To establish the strain along [001] under uniaxial stress that gives WMoTeSe3 (Cm) a band gap of 0.80 eV, within 0.01 eV, a series of optB88-vdW calculations is run in CP2K. All calculations used structures that had previously been relaxed with r2SCAN+rVV10. Calculations are available only at -1, 0, +1 and +2 %.

A first calculation at 0 % yields 0.83 eV. The value is too high, and one run alone does not indicate the direction of change. A second run at +2 % is therefore made, giving 0.75 eV. A linear estimate from the last two runs places the target at about +0.7 %. The run is made at +1 %, the nearest available setting, and gives 0.79 eV. This is within the tolerance of the target, and the search ends here.

The runs described above are listed below in the order in which they were carried out.

```
strain (%)  band gap (eV)
0                    0.83
2                    0.75
1                    0.79
```